Target: a density of 5.95 g/cm³, within 0.10 g/cm³. Candidates: 11 crystals of space group I-42d. Method: PBEsol in the unnamed plane-wave code, one candidate at a time. For all candidates, the mean atomic mass is known in advance:

```json
[
  {"candidate": "ZnSiP2", "mean atomic mass (u)": 39},
  {"candidate": "AgInTe2", "mean atomic mass (u)": 119},
  {"candidate": "CdGeAs2", "mean atomic mass (u)": 84},
  {"candidate": "GaCuSe2", "mean atomic mass (u)": 73},
  {"candidate": "SiO2", "mean atomic mass (u)": 20},
  {"candidate": "SiS2", "mean atomic mass (u)": 31},
  {"candidate": "ZnSnP2", "mean atomic mass (u)": 62},
  {"candidate": "RbVN2", "mean atomic mass (u)": 41},
  {"candidate": "CO2", "mean atomic mass (u)": 15},
  {"candidate": "ZnGeP2", "mean atomic mass (u)": 50},
  {"candidate": "GeSe2", "mean atomic mass (u)": 77}
]
```

The search relies on a rule for crystals of space group I-42d. From earlier results, those with a higher mean atomic mass mostly show a higher density. The search begins with ZnSiP2, which gives 3.45 g/cm³. This falls short. The next candidate, CdGeAs2, has a higher mean atomic mass of 84 u. Its result is 5.57 g/cm³. Below the target, so we move to a higher mean atomic mass. AgInTe2 has 119 u and gives 6.01 g/cm³. AgInTe2 meets the target of 5.95 g/cm³, with 6.01 g/cm³. The search took three runs.